Let us find, among 8 crystals that contain tellurium, one whose effective hole mass is 0.451 mₑ within 0.020 mₑ. We calculate the candidates one by one with TASK in VASP 6.6.1. The structures used here were relaxed beforehand with r2SCAN.

For each candidate, the band gap is known from earlier calculations and is shown in the table.

```
candidate      structure  band gap (eV)
HfRuTe      half-Heusler           0.74
ZnCdHgTe3           Imm2           1.14
Mg2AlAuTe4         I-42m           2.35
Mg2Zn3TeS4           R3m           1.66
Mg2AlAgTe4         I-42m           3.31
TeSO6                R-3           2.28
LiInTe2             P3m1           1.21
Zn2TeSe            I-42d           2.62
```

Among crystals that contain tellurium, a larger band gap has mostly gone with a larger effective hole mass in earlier results, which tells us where to look.

Our first calculation is for ZnCdHgTe3, and it gives an effective hole mass of 0.193 mₑ. Being below the target, the result points to a larger band gap. For LiInTe2 (band gap 1.21 eV), the calculation gave 0.441 mₑ. This crystal meets the target, and we have found it after two runs.